The volume per atom of KBrO3 (R3m) as a function of strain along [1-100] under uniaxial stress

At what strain along [1-100] under uniaxial stress is the volume per atom of KBrO3 (R3m) equal to 18.984 Å³, within 0.009 Å³? We settle this with PET-OMat-S calculations in UPET. Keep in mind that the runs are limited to 0, +0.8, +1.6 and +2.4 %.

The first run, at +2.4 %, gives 19.111 Å³. So far the result is too high. We know that stretching a crystal usually gives it more volume. That points us to +1.6 %, and this run gives 19.043 Å³. Drawing a straight line through the last two results, we expect the target at about +0.91 %. At +0.8 %, the nearest setting we can use, the result is 18.981 Å³. This is within the tolerance, and no further runs are needed.